A density of 13.6 g/cm³, within 0.2 g/cm³, is sought among 9 crystals that contain titanium. Candidates are calculated one after another with PET-OMat-S in UPET. For all candidates, the mean atomic mass is known in advance. The values are as follows.

| candidate | mean atomic mass (u) |
|---|---|
| Ti3V2C2N3 (R3m) | 31.15 |
| BaTiPt4 (F-43m) | 160.92 |
| TiTaNb2 (P4mm) | 103.66 |
| Ti2Si3C5 (P3m1) | 24.00 |
| Ti4FeS8 (F-43m) | 38.75 |
| Ba2ZrTiO6 (Amm2) | 50.97 |
| CaTiBePb2 (P4/nmm) | 102.27 |
| TiAlNiCu (P4mm) | 49.27 |
| Ca2TiNiO6 (P4/mmm) | 28.27 |

In crystals that contain titanium, the mean atomic mass and the density mostly rise together, as earlier results show. Those with a higher mean atomic mass thus tend to have a higher density. This guided the search.

The first calculation, for CaTiBePb2, gives 7.1 g/cm³.

The result is too low. The next crystal, BaTiPt4, has a higher mean atomic mass of 160.92 u. It yields 13.7 g/cm³.

This is the crystal that was looked for. No further crystals were checked.